One at a time, candidates from 11 crystals of space group P3m1 that contain sulfur are calculated with PBEsol in Quantum ESPRESSO until one shows a band gap of 0.80 eV, within 0.06 eV. The crystal structures had been relaxed beforehand with PBE.

The mean atomic mass of each candidate is already known and is listed below.

| candidate | mean atomic mass (u) |
|---|---|
| Zn6Se5S | 68 |
| ZnCd3Sn2Se5S | 89 |
| Be3Cd3Se5S | 66 |
| Hg4TeSeS2 | 134 |
| Mg2ZnCd3Se5S | 73 |
| MgHg3Se2S2 | 106 |
| Zn5PbSe3S3 | 72 |
| ZnCd3Hg2Se5S | 103 |
| Mg6Se5S | 48 |
| MgZnCdS3 | 50 |
| Zn2BeHgS4 | 59 |

The choice of candidates rests on earlier results for crystals of space group P3m1 that contain sulfur: in these, a higher mean atomic mass usually comes with a smaller band gap. The first candidate is MgHg3Se2S2, whose band gap comes out as 0.00 eV. Since the value is too low, Mg2ZnCd3Se5S is chosen next for its lower mean atomic mass of 73 u. It yields 0.78 eV. It is thus the crystal that was looked for.